Target volume per atom of TaInS2 (P-6m2): search over strain along [1-100] under uniaxial stress

At which strain along [1-100] under uniaxial stress does the volume per atom of TaInS2 (P-6m2) reach 20.130 Å³, within 0.008 Å³? Calculations with PET-OMAD-S in UPET answer this. The available settings are limited to 0, +0.5, +1 and +1.5 %.

The first run, at +1.5 %, gives 20.295 Å³.
The current value is too high. It is known that stretching a crystal usually gives it more volume. The next setting is therefore +0.5 %, giving 20.183 Å³.
The last two runs, joined by a straight line, put the target at about +0.03 %. The run at 0 %, nearest available, gives 20.126 Å³.
The result is within the tolerance, and the search stops.